## The density across crystals of space group P2_1: locating a target value

Which of 10 crystals of space group P2_1 has a density of 5.95 g/cm³ (tolerance 0.20 g/cm³)? Candidates are evaluated sequentially with MACE-MPA-0 in MACE.

Prior values of mean atomic mass for every candidate are given in the table below.

| candidate | mean atomic mass (u) |
|---|---|
| SiO2 | 20.03 |
| NaBiP2Se6 | 76.77 |
| CrFeSi2 | 41.00 |
| NiPdSiGe | 66.46 |
| NbMnSi2 | 51.00 |
| CrAlFeSb | 64.15 |
| Na5InSe2S2 | 45.18 |
| Co3NiSi4 | 43.48 |
| CoIrSiGe | 87.97 |
| MnCoSiGe | 53.65 |

Among crystals of space group P2_1, previous calculations indicate that those with a higher mean atomic mass mostly have a higher density, which is used to select the next candidate.

1. Initial candidate: Co3NiSi4, with 6.67 g/cm³.
2. This is above the target, so the next candidate has a lower mean atomic mass: CrFeSi2, with a mean atomic mass of 41.00 u. It gives 5.78 g/cm³.

The crystal therefore matches the target of 5.95 g/cm³ within tolerance, after two runs.